The task is to find, among 13 crystals that contain thulium, a crystal whose volume per atom is 9.90 Å³ within 2.00 Å³. I run PBE in VASP for one candidate after another. The mean atomic mass of each candidate is already known and listed below.

```
candidate         structure  mean atomic mass (u)
Tm3BF                    P1                107.32
Tm2MgC2                P6mm                 77.24
NaTmI4               P6/mmm                116.59
LiTmH4                F-43m                 29.98
TmI4                   P6mm                135.31
LiTmH4               Pmn2_1                 29.98
TmI4                   Fmmm                135.31
TmI4                   Cmmm                135.31
Tm3BF                  Pmm2                107.32
Li4TmGe               F-43m                 44.89
TmAuB3                 R-3c                 79.67
TmNbTe3    cubic perovskite                128.93
Li4TmGe                Pmmm                 44.89
```

Among crystals that contain thulium, earlier results show that a higher mean atomic mass mostly comes with a larger volume per atom. So I use the mean atomic mass to decide which candidate to try.

1. Starting with Tm3BF (Pmm2), I find 24.55 Å³.
2. The result is above the target. I therefore choose Tm2MgC2, with a lower mean atomic mass of 77.24 u, and get 21.06 Å³.
3. I need a lower value, so I go to a crystal with a lower mean atomic mass. For Li4TmGe (F-43m), with 44.89 u, I get 18.07 Å³.
4. This is too high, so I take a crystal with a lower mean atomic mass next: LiTmH4 (F-43m), whose mean atomic mass is 29.98 u. It gives 8.28 Å³.

So this crystal is the one I wanted, and I stop here.